**Determination of the biaxial strain in the (0001) plane at which BaSb2O6 (P-31m) attains a specified mean nearest-neighbour distance**

The task is to find the biaxial strain in the (0001) plane at which BaSb2O6 (P-31m) has a mean nearest-neighbour distance of 2.1167 Å, to within 0.0020 Å. The answer is sought through CHGNet 0.3.0 calculations in the chgnet package. The available runs are limited to the settings -1.2, 0, +1.2 and +2.4 %.

Starting at 0 %, one obtains 2.1035 Å. The last value was too low, and stretching a crystal usually moves its atoms apart. Accordingly, +2.4 % is tried next and yields 2.1218 Å. Drawing a straight line through the two latest results gives roughly +1.7 %. The run is made at +1.2 %, the nearest available, and returns 2.1118 Å. Between the adjacent settings +1.2 % and +2.4 % the result passes through the target of 2.1167 Å, but neither value is within the tolerance. The best available is +1.2 %, at 2.1118 Å. By linear interpolation the target would be reached at about +1.8 %.

For reference, the runs are set out below in the order in which they were made.

| strain (%) | mean nearest-neighbour distance (Å) |
|---|---|
| 0 | 2.1035 |
| 2.4 | 2.1218 |
| 1.2 | 2.1118 |